### Picking one of the crystals that contain chlorine by its band gap

The task is to pick out, from 9 crystals that contain chlorine, a crystal whose band gap is 4.0 eV within 0.1 eV. Each candidate is calculated in turn with PBE+D3(BJ), using SIESTA. The table below lists the formation energy for each candidate, taken from earlier calculations.

\begin{tabular}{lr}
\hline
candidate & formation energy (eV/atom) \\
\hline
CsCl (rock salt) & -2.37 \\
KPb2PCl2 (P-6m2) & -1.08 \\
Rb3BrCl2 (P-6m2) & -2.18 \\
Bi2Se2ICl (Pmn2\_1) & -0.76 \\
Cs2CdClF3 (Immm) & -2.47 \\
MgCdCl4 (C2/m) & -1.70 \\
Bi2S2ICl (Pmn2\_1) & -0.90 \\
In2NCl (R3m) & -0.28 \\
Bi2IClO2 (Pmn2\_1) & -1.29 \\
\hline
\end{tabular}

In earlier results for crystals that contain chlorine, the ones with a higher formation energy were mostly the ones whose band gap was smaller, and that guided the order of the search. The first calculation, for CsCl, gave 5.1 eV. The result lies above the target. The next candidate was Rb3BrCl2, with a higher formation energy of −2.18 eV/atom, and it gave 4.4 eV. That is too high, so the next candidate has a higher formation energy: MgCdCl4, with −1.70 eV/atom. It gave 4.0 eV. Since that is close enough to 4.0 eV, this crystal is the one the search was meant to find, and the search ends after three runs.